**Among crystals that contain indium, one crystal with the wanted mean nearest-neighbour distance**

Calculations with PBE+D3(BJ) in CP2K 2026.2 are used to identify which of 15 crystals that contain indium reaches a mean nearest-neighbour distance of 2.6832 Å, within 0.0300 Å. The candidates are treated one at a time. Each candidate's mean atomic mass is known from the outset and appears in the table below.

| candidate | structure | mean atomic mass (u) |
|---|---|---|
| SrInGe | Pnma | 91.69 |
| InSb | P4/nmm | 118.29 |
| InSbTe2Se | R3m | 114.15 |
| In3AsP2 | C222_1 | 80.22 |
| GaInSbN | P3m1 | 80.08 |
| Ga2In4As3N3 | Cm | 72.13 |
| GaInAg2S4 | I-4 | 66.07 |
| InSn | P4/mmm | 116.76 |
| InAlSb2 | I-42d | 96.33 |
| AlGa2InSb4 | Cm | 96.04 |
| Ga2In3As3P2 | Imm2 | 77.06 |
| InSb | zinc blende | 118.29 |
| AlIn2BSb2As2 | Cmm2 | 82.60 |
| GaIn2Sb3 | Imm2 | 110.77 |
| Al3InSbAs3 | Ima2 | 67.79 |

Among crystals that contain indium, previous calculations indicate that a higher mean atomic mass usually goes with a larger mean nearest-neighbour distance. This trend informs which candidate to examine next.

1. Calculated first, In3AsP2 has a mean nearest-neighbour distance of 2.5751 Å.
2. With the value below the target, AlIn2BSb2As2 is chosen for its higher mean atomic mass of 82.60 u. Its result is 2.3875 Å.
3. Here the rule of thumb fails: AlIn2BSb2As2 moves the result away from the target, showing that the mean atomic mass does not tell the whole story. The search carries on. With the value below the target, InAlSb2 is chosen for its higher mean atomic mass of 96.33 u. Its result is 2.7115 Å.

That matches the target of 2.6832 Å, so this crystal is the one being looked for.